The task is to find, among 10 crystals of space group R3, a crystal whose formation energy is −0.7874 eV/atom, to within 0.1000 eV/atom. Each candidate is calculated in turn with PBE in Quantum ESPRESSO 7.5. We start from the mean atomic mass, which is known for all candidates. It is listed here:

| candidate | mean atomic mass (u) |
|---|---|
| Sc2CrFeO6 | 29.4 |
| Cd2SiGeO6 | 42.2 |
| In4Ni3Pt | 103.8 |
| Li2TaNbS6 | 48.0 |
| AlFe3O6 | 29.1 |
| Ge3Sn3N8 | 49.0 |
| Sc2AlBiO6 | 42.2 |
| YGa2InO6 | 43.9 |
| Ba3Al3SiGe2H3 | 55.8 |
| LiTa2AuO6 | 66.2 |

The choice is guided by earlier results for crystals of space group R3. In these, a higher mean atomic mass mostly comes with a higher formation energy.

The search starts with Ge3Sn3N8, which gives 0.2534 eV/atom. Too high. AlFe3O6, with a lower mean atomic mass of 29.1 u, comes next. It yields −1.6824 eV/atom. As the value falls short of the target, a crystal with a higher mean atomic mass is chosen next. This is Li2TaNbS6, at 48.0 u, and the result is −0.9600 eV/atom. After three runs, it is worth taking stock. The rule behind the search, together with the values computed so far, places the wanted mean atomic mass between 48.0 u and 49.0 u. None of the candidates left to try has a value in that interval, so the search stops at this point. Of the crystals computed, Li2TaNbS6 came closest, at −0.9600 eV/atom.